Among 8 crystals that contain carbon, the aim is to find one with a minimum direct gap of 0.7 eV, within 0.1 eV. The minimum direct gap is calculated with RPBE in VASP, one candidate at a time. The crystal structures were relaxed beforehand with PBE.

The candidates and their known mean atomic masses are listed below.

```
candidate  structure  mean atomic mass (u)
GeSnC2          P3m1                 53.84
Li2Be2CS        P4mm                 12.66
HfSn3C4        P-43m                 72.83
Al4C3           R-3m                 20.57
SiC              R3m                 20.05
SnC           P6_3mc                 65.36
B4C3            R-3m                 11.32
Si4PbC5          R3m                 37.96
```

For crystals that contain carbon, the minimum direct gap has mostly decreased as the mean atomic mass increased in earlier results. The choice of the next candidate follows this pattern.

SiC is calculated first. The result is 2.8 eV.

The value exceeds the target, so the search moves to a higher mean atomic mass. The next candidate, SnC, has 65.36 u. It yields 0.7 eV.

This crystal meets the target of 0.7 eV within the tolerance. Two runs were needed in total.